The biaxial strain in the (010) plane is sought at which Al4SbAs3 (Cm) has a minimum direct gap of 1.219 eV, within 0.030 eV, using calculations with MS2 in GPAW 26.7.0. The calculations start from structures relaxed earlier with PBEsol. No settings other than 0, +1.5, +3 and +4.5 % were accessible to the calculations.

The first run, at 0 %, gives 1.462 eV. The first run, at the extreme end of the available settings, gives a value above the target, so only the settings on one side remain. The next is +1.5 %, which gives 1.356 eV.

By a linear estimate from the last two runs, the target lies at about +3.4 %. The nearest setting, +3 %, yields 1.210 eV. This lies within the tolerance, and the search ends after three runs.